The task is to find which of 8 crystals with the rutile structure that contain oxygen has an elastic constant C13 of 151.5 GPa, within 2.0 GPa. The elastic constant C13 is calculated for one candidate at a time, with PET-MAD-S 1.6 in UPET.

We begin from the mean nearest-neighbour distances obtained in earlier calculations, shown for each candidate in the table that follows.

| candidate | mean nearest-neighbour distance (Å) |
|---|---|
| PbO2 | 2.18 |
| GeO2 | 1.88 |
| SnO2 | 2.06 |
| HfO2 | 2.08 |
| SiO2 | 1.76 |
| NbO2 | 2.01 |
| RuO2 | 1.94 |
| WO2 | 1.96 |

Earlier results for crystals with the rutile structure that contain oxygen show that those with a larger mean nearest-neighbour distance mostly have a lower elastic constant C13, and we use this to guide the choice of the next candidate.

NbO2 is calculated first, and its elastic constant C13 is 171.2 GPa. That is too high, so the next candidate should have a larger mean nearest-neighbour distance: HfO2, with 2.08 Å, which gives 156.0 GPa. The result is too high, so we pick PbO2, which has a larger mean nearest-neighbour distance of 2.18 Å. Its calculation gives 126.0 GPa. After three runs, the search stops without finding the crystal it was meant to find. The rule behind the search and the values obtained so far place the wanted mean nearest-neighbour distance between 2.08 Å and 2.18 Å, but no remaining candidate has a mean nearest-neighbour distance in that range. Of the crystals computed, HfO2 came closest, with 156.0 GPa.